### Target substitution energy in point defects in crystals that contain silicon

The question is which of 14 point defects in crystals that contain silicon reaches a substitution energy of 2.0 eV, with a tolerance of 0.2 eV. Candidates are calculated individually with PBE in VASP.

For each candidate, the change in volume per atom from earlier calculations is given below.

| candidate | crystal structure | defect | change in volume (%) |
|---|---|---|---|
| PtSi | Pnma | Co-doped, cell of 32 atoms | -1.47 |
| HfTi3Si4 | Pm | W-doped, cell of 32 atoms | -1.51 |
| Pd4SiGe | P-6 | As-doped, cell of 36 atoms | 0.18 |
| HfSi5C6 | Pm | N-doped, cell of 24 atoms | -0.82 |
| SiGe2Sn3N8 | Imm2 | Bi-doped, cell of 28 atoms | 4.60 |
| Si5GeC4 | Cm | Bi-doped, cell of 30 atoms | 4.49 |
| SiGe | P-3m1 | Ga-doped, −1.2% biaxial strain in the (0001) plane, cell of 32 atoms | 0.49 |
| Si3Ge | P3m1 | Mg-doped, cell of 36 atoms | 1.62 |
| Y3SiBrN4 | P-43m | Hf-doped, cell of 36 atoms | -1.00 |
| Si5Ge3C2 | R3m | Ga-doped, cell of 30 atoms | 0.26 |
| Ni3Si | Cu3Au type | Zn-doped, cell of 32 atoms | 0.76 |
| PdPt3Si4 | Pm | Co-doped, cell of 32 atoms | -1.48 |
| AlCuSi2N4 | I-4 | Pb-doped, cell of 32 atoms | 4.70 |
| CoSi2 | fluorite | Mn-doped, cell of 24 atoms | 1.04 |

In earlier results for point defects in crystals that contain silicon, the change in volume per atom and the substitution energy mostly rise together: a larger change in volume per atom comes with a higher substitution energy. This is used to select candidates.

For the first candidate, As-doped Pd4SiGe, the substitution energy comes out as 0.4 eV.

The value falls short of the target, so the search moves to a larger change in volume per atom. Mn-doped CoSi2, at 1.04 %, gives 1.3 eV.

On a linear estimate, the target corresponds to a change in volume per atom of about 1.71 %. Among the candidates not yet tried, Mg-doped Si3Ge is closest with 1.62 %. Its result is 1.9 eV.

The result matches the target of 2.0 eV within the tolerance, so this crystal is the one sought.